Task: find the strain along [010] under uniaxial stress at which CeSi (Pnma) has a uniaxial stress of -0.5 GPa (tolerance 0.1 GPa). Method: SevenNet-l3i5, in SevenNet 0.13.0. The admissible settings are -1.6, -0.8, +0.8 and +1.6 %, and no others.

Starting at +1.6 %: 0.9 GPa. It is known that more stretching needs more tensile stress. With the value too high, the search moves to +0.8 %, which gives 0.5 GPa. Since the last step did not go far enough, the next run is further on, at -0.8 %. Result: -0.5 GPa. This is close enough to the target, and the search ends here after three runs.